We search 10 crystals of space group P-3m1 for a Young's modulus of 79 GPa, within 10 GPa. Each candidate is calculated in turn with SevenNet-l3i5 in SevenNet 0.13.0.

The table below lists the mean nearest-neighbour distance of each candidate from earlier calculations.

| candidate | mean nearest-neighbour distance (Å) |
|---|---|
| Ag3Bi2SbS6 | 2.8022 |
| CrCoTe2 | 2.6955 |
| HfNbC2 | 2.3196 |
| ZrCrSb2 | 2.7845 |
| BaMg2Bi2 | 3.1108 |
| ScGaCu2O4 | 1.9056 |
| SrMg2Bi2 | 3.0754 |
| TiTaNbC3 | 2.2132 |
| CaMg2Bi2 | 3.0225 |
| AlInCu2S4 | 2.2390 |

The choice is guided by earlier results for crystals of space group P-3m1. In these, the Young's modulus is mostly lower where the mean nearest-neighbour distance is larger.

First candidate: TiTaNbC3. Result: 416 GPa. To bring the value down, a crystal with a larger mean nearest-neighbour distance is chosen. This is BaMg2Bi2 (3.1108 Å), which gives 28 GPa. Linear estimate: a mean nearest-neighbour distance of about 2.9928 Å. Nearest candidate left: CaMg2Bi2, with 3.0225 Å. Result: 35 GPa. The value is below the target, so we pick a smaller mean nearest-neighbour distance. Ag3Bi2SbS6 has 2.8022 Å and gives 41 GPa. To bring the value up, a crystal with a smaller mean nearest-neighbour distance is chosen. This is CrCoTe2 (2.6955 Å), which gives 83 GPa. This is the crystal sought. The search ends after five runs.